**Finding a target effective electron mass among crystals of three elements**

We have 17 crystals of three elements. We want one whose effective electron mass is 0.230 mₑ, give or take 0.030 mₑ. The effective electron mass comes from PBE calculations in GPAW 26.7.0, one crystal after another.

The table lists the minimum direct gap for each candidate. These values come from earlier calculations.

```
candidate	structure	minimum direct gap (eV)
Mg3HgF8	Pmmm	3.139
Si3GeO8	P-4m2	4.663
CaY2S4	spinel	2.522
Hf2GeO6	Immm	1.044
Si3CO8	P3m1	5.007
ZrHf2O6	P-3m1	3.699
HfSnO4	P2/c	3.261
AlIn3N4	Cmmm	0.332
LiBiTe2	R3m	1.254
Na5AgF6	P2/m	2.565
Pb2B2O5	P-1	2.880
YGaN2	P-4m2	1.669
Ge3SnO8	Pmmm	0.713
Zr3GeO8	Immm	2.069
SiGe3O8	C2	3.616
Cs3NbO8	I-42m	3.001
GeSnO3	C2/c	1.582
```

In crystals of three elements, minimum direct gap and effective electron mass mostly rise together: a larger minimum direct gap goes with a larger effective electron mass. Earlier results show this, and we use it here. For CaY2S4, the first candidate, the effective electron mass is 0.536 mₑ. Since the result is too high, we choose a crystal with a smaller minimum direct gap. This is YGaN2, at 1.669 eV. Its result is 0.217 mₑ. So this is the crystal we were looking for.